A formation energy of −0.50 eV/atom, within 0.06 eV/atom, is sought among 8 crystals of space group Immm. The formation energy of each candidate is obtained separately from an LDA calculation in SIESTA. Earlier calculations have already provided the mean nearest-neighbour distance of every candidate, summarised in the table that follows.

| candidate | mean nearest-neighbour distance (Å) |
|---|---|
| Rh2Ir | 2.649 |
| Mg2ZnTeSe2 | 2.711 |
| NiPd2Si6 | 2.366 |
| Ti2MoN3 | 2.080 |
| HfNb3O8 | 2.023 |
| TaPd2 | 2.740 |
| Co2NiSi6 | 2.284 |
| VNi2 | 2.461 |

Within crystals of space group Immm, previous results suggest that a larger mean nearest-neighbour distance usually comes with a higher formation energy, so the mean nearest-neighbour distance serves as a guide.

Starting with Mg2ZnTeSe2, the calculation gives −0.85 eV/atom. That is too low, so a crystal with a larger mean nearest-neighbour distance is chosen next: TaPd2, whose mean nearest-neighbour distance is 2.740 Å. It gives −0.51 eV/atom. This result lies within the tolerance, and the crystal is the one sought.